Target: a minimum direct gap of 0.506 eV, with a tolerance of 0.100 eV, from a pool of 11 crystals of space group R3c. We calculate candidates one by one with PBE in Quantum ESPRESSO. Earlier calculations provide the formation energy for every candidate, listed in the following table.

<table>
<tr><th>candidate</th><th>formation energy (eV/atom)</th></tr>
<tr><td>AlInS3</td><td>-0.7550</td></tr>
<tr><td>LiVS3</td><td>-0.7799</td></tr>
<tr><td>TiVO3</td><td>-2.6260</td></tr>
<tr><td>CrFeO3</td><td>-1.6340</td></tr>
<tr><td>LiSbS3</td><td>-0.3509</td></tr>
<tr><td>LiNbS3</td><td>-0.9421</td></tr>
<tr><td>CsPbF3</td><td>-2.5287</td></tr>
<tr><td>YScO3</td><td>-3.5355</td></tr>
<tr><td>LaScO3</td><td>-3.5021</td></tr>
<tr><td>LiTaS3</td><td>-0.9848</td></tr>
<tr><td>ZrMnO3</td><td>-2.5713</td></tr>
</table>

Earlier results for crystals of space group R3c show that those with a higher formation energy mostly have a smaller minimum direct gap. We use this to choose the next candidate. The first calculation, for LiNbS3, gives a minimum direct gap of 0.992 eV. Too high, which points to a higher formation energy. AlInS3, at -0.7550 eV/atom, gives 1.493 eV. That run for AlInS3 moved away from the target. Formation energy does not settle it by itself, and we carry on. Since that is too high, we choose LiSbS3, with a higher formation energy of -0.3509 eV/atom, and obtain 0.572 eV. That is close enough to 0.506 eV. This crystal is the answer, and the search took three runs.